The question is which of 13 crystals of space group P2/m reaches a volume per atom of 13.77 Å³ within 0.40 Å³. Calculations with PBEsol in Quantum ESPRESSO 7.5 address one candidate at a time. Candidates, with mean atomic mass as already known:

```
candidate   mean atomic mass (u)
AlCu2Ag                     65.5
NiPdSe4                     80.2
PtSnSe4                    104.9
ZrHfTiRuN4                  59.3
ZrHf2N2                     95.2
V6CN5                       32.3
InAg7O4                     77.8
ZrHfRu2N4                   66.0
Nb6CN5                      53.3
Ta6CN5                      97.3
HfTiN2                      63.6
Y4Sc3GaN8                   42.0
CrRuB8                      24.0
```

Guide for the choice: in earlier results on crystals of space group P2/m, those with a higher mean atomic mass mostly had a larger volume per atom. The search begins with NiPdSe4, which gives 18.19 Å³. Too high. Next is Nb6CN5, with the lower mean atomic mass of 53.3 u, giving 10.59 Å³. By a linear estimate from the last two results, the target lies at about 64.6 u in mean atomic mass. Next is AlCu2Ag (65.5 u): 13.53 Å³. This crystal matches the target of 13.77 Å³. The search ends after three runs.